We searched 8 crystals of the Cu3Au type for one with a Debye temperature of 442 K, within 10 K, computing the Debye temperature of each candidate in turn with r2SCAN in VASP.

Earlier calculations give the volume per atom of each candidate, listed below.

| candidate | volume per atom (Å³) |
|---|---|
| La3Sn | 32.139 |
| TaIr3 | 14.886 |
| Mn3Fe | 10.312 |
| InAg3 | 18.398 |
| ZrPt3 | 16.296 |
| Pt3Sn | 16.354 |
| Ni3Ru | 11.278 |
| MgGa3 | 17.824 |

Among crystals of the Cu3Au type, a larger volume per atom has mostly gone with a lower Debye temperature in earlier results, and this guides which candidate to try.

Starting with InAg3, we obtain 197 K.

Too low, so a smaller volume per atom was needed next. Mn3Fe, with a volume per atom of 10.312 Å³, yields 629 K.

Joining the last two results by a straight line suggests a volume per atom of roughly 13.812 Å³. The closest remaining candidate is TaIr3, at 14.886 Å³, which yields 437 K.

That is close enough to the target, 442 K, and the search ends with this crystal after three runs.